At what thickness of a film with (110) faces does YPO4 (I4_1/amd) reach an electron affinity of 2.320 eV, within 0.020 eV? I worked it out with r2SCAN calculations in VASP 6.6.1. For this I'm restricted to runs at 4.9, 7.3, 9.7 and 12.2 Å.

I started at 9.7 Å and got 2.241 eV. That is too low, and one run doesn't tell me which way to go, so I made a second run at 12.2 Å. It gives 2.156 eV.

The change moved away from the target, so the next run was at 7.3 Å, in the other direction, which gives 2.333 eV. That is within the tolerance, so I stopped there.